The Debye temperature of crystals of four elements and a search for a chosen value

In this part I wanted to find out which of 10 crystals of four elements has a Debye temperature of 570 K, within 20 K. I calculated the Debye temperature for one candidate at a time with PET-OMAD-S in UPET. The table below lists the mean atomic mass of each candidate, which was already known.

```
candidate    structure  mean atomic mass (u)
HfMoAsC           P3m1                    90
AlGa4In3As8         Pm                    78
LaAg2PS4          C2/m                    64
Al2GaPN2          P3m1                    30
MgIn4CdS8        F-43m                    61
Ta2VCN2             Pm                    75
K3LaY2Te6         C2/m                   100
TlCd2AgSe4       I-42m                   107
GeSnSbCl          Amm2                    87
HfTi3CN           Amm2                    58
```

Among crystals of four elements, a higher mean atomic mass mostly goes with a lower Debye temperature, according to earlier results. This helped me decide which candidate to try.

I started with AlGa4In3As8, which gave 275 K. Because the result was too low, I looked for a lower mean atomic mass and chose Al2GaPN2 at 30 u. I got 580 K. That meets the target of 570 K within the tolerance, so this is the crystal I wanted, found after two runs.